# How I picked one of the crystals of three elements for its density of states near the Fermi level

Which of 8 crystals of three elements has a density of states near the Fermi level of 0.63 states/eV per atom, within 0.01 states/eV per atom? I worked through them one at a time with revPBE calculations in the unnamed plane-wave code.

Here is the volume per atom for each candidate, taken from earlier calculations:

| candidate | structure | volume per atom (Å³) |
|---|---|---|
| LaTiO3 | cubic perovskite | 12.587 |
| NbAl2Ir | I-4m2 | 15.714 |
| WMoS6 | P4/mmm | 26.037 |
| TaCrC2 | P4/mmm | 10.462 |
| NbAl2Ni | I-4m2 | 15.078 |
| CrMoC2 | P4/mmm | 9.845 |
| NbWMo | P3m1 | 16.725 |
| NbCrMo | P3m1 | 15.373 |

Earlier results for crystals of three elements suggest that the density of states near the Fermi level is mostly higher when the volume per atom is larger. That guided my choice. First I calculated CrMoC2 and got 0.47 states/eV per atom. That is too low. The next candidate has a larger volume per atom. It is NbCrMo, at 15.373 Å³, and it gives 0.62 states/eV per atom. So this crystal is the answer, after two runs.